Task: tune the pressure until Ga2PN (P-4m2) has a lattice parameter c of 4.898 Å, within 0.005 Å. All runs are PBEsol in the unnamed plane-wave code. The available settings are limited to 0, 2, 4 and 8 GPa, and the answer must be sought among these.

Run 1 at 0 GPa gives 4.955 Å. 2 GPa is the next setting to try, since the current value is too high and pressure usually shortens the lattice parameters. It comes out at 4.926 Å. Going by a linear estimate, about 3.9 GPa. The nearest setting is 4 GPa, giving 4.899 Å. That is within the tolerance, so the search stops here after three runs.